To find the biaxial strain in the (111) plane at which TiRuTe (half-Heusler) had a minimum direct gap of 0.95 eV, within 0.02 eV, a series of PBEsol calculations was run in FLEUR. Prior to these calculations, r2SCAN had been used to relax the crystal structures. Only the settings 0, +1.5, +3 and +4.5 % were available for the runs.

At +4.5 %, the first run gave 0.70 eV. At the outermost setting the value was too low. This left the settings on one side only, and of these +1.5 % was taken next. It gave 0.96 eV.

This met the target within the tolerance, which concluded the search. Interpolation between the runs put the setting for exactly 0.95 eV at about +1.62 %.